### Which pressure brings the lattice parameter c of Co5Ir (Amm2) to its target value

Using PBE in VASP, we searched for the pressure that brings the lattice parameter c of Co5Ir (Amm2) to 13.0488 Å, with a tolerance of 0.0060 Å. The set of settings we were able to run comprises 0, 1.5, 3 and 6 GPa and nothing else.

We began at 3 GPa and obtained 13.1019 Å. Since pressure usually shortens the lattice parameters, and the value found so far was too high, the search shifted to 6 GPa, where the result was 13.0481 Å. This lies within the tolerance, so the search ended here after two runs. By interpolation between the runs, exactly 13.0488 Å corresponds to a setting of about 5.96 GPa.